I wanted to find the biaxial strain in the (110) plane at which Ca3Pb (Cu3Au type) has an in-plane stress of −0.80 GPa, give or take 0.20 GPa, and used PBEsol in SIESTA to get there. My runs are limited to -2, -1, +1 and +2 %, with nothing in between.

I started at −2 % and got −1.62 GPa.

The current value is too low. I went to −1 % because more stretching needs more tensile stress, and that run returned −0.81 GPa. Since this is within the tolerance, I ended the search here.